We seek the strain along [0001] under uniaxial stress at which the volume per atom of VFeC (P3m1) comes to 9.88 Å³, within 0.01 Å³. Each run is a calculation with PBEsol in Quantum ESPRESSO. Runs are possible at -0.8, 0, +0.8 and +1.6 % and at no other setting.

A first calculation at 0 % gives 9.81 Å³.

At this stage the value is too low. Because stretching a crystal usually gives it more volume, the search moves to +0.8 %. The result is 9.85 Å³.

The last two runs define a straight line. It meets the target at roughly +1.40 %, so the next run is at +1.6 %. The value is 9.88 Å³.

With this result the target is met within the tolerance. In total the search took three runs.